The question: at which biaxial strain in the (001) plane does the in-plane stress of Si2GeO6 (C2) reach -0.899 GPa, within 0.080 GPa? Calculations with PET-OMat-S in UPET answer it. Runs are available only at -1, -0.5, +0.5 and +1 %.

The search starts at +0.5 %, which gives 0.383 GPa. So far the value is too high. We know that more stretching needs more tensile stress. The search therefore moves to -1 %. The result is -0.852 GPa. That result is close enough to the target of -0.899 GPa. The search stops here.